The aim is to find, among 12 crystals that contain aluminium, one with a minimum direct gap of 0.35 eV, within 0.07 eV. We calculate the minimum direct gap for one candidate at a time with PBEsol+D3(BJ) in GPAW 26.7.0. These calculations start from structures that were relaxed with r2SCAN beforehand.

The table below gives the known mean atomic mass of each candidate.

| candidate | structure | mean atomic mass (u) |
|---|---|---|
| Al2SbAs | R3m | 62.7 |
| AlN | rock salt | 20.5 |
| Al3As2P | I-4m2 | 43.6 |
| AlGa2P3 | Cm | 43.2 |
| AlAgS2 | R-3m | 49.7 |
| Al4GaP5 | Imm2 | 33.3 |
| InAlSb2 | P3m1 | 96.3 |
| AlGa3P4 | Cm | 45.0 |
| Al4GaAs5 | I-4 | 55.2 |
| AlInAg2Te4 | I-4 | 108.5 |
| AlIn2P3 | Imm2 | 58.3 |
| Al5SbAs4 | Imm2 | 55.6 |

The choice is guided by earlier results for crystals that contain aluminium, where the minimum direct gap is mostly smaller when the mean atomic mass is higher.

The search begins with Al4GaAs5, at 1.62 eV. The result is above the target, so the next candidate should have a higher mean atomic mass. Al2SbAs, with 62.7 u, comes out at 0.42 eV. That fits, so the search stops with this crystal.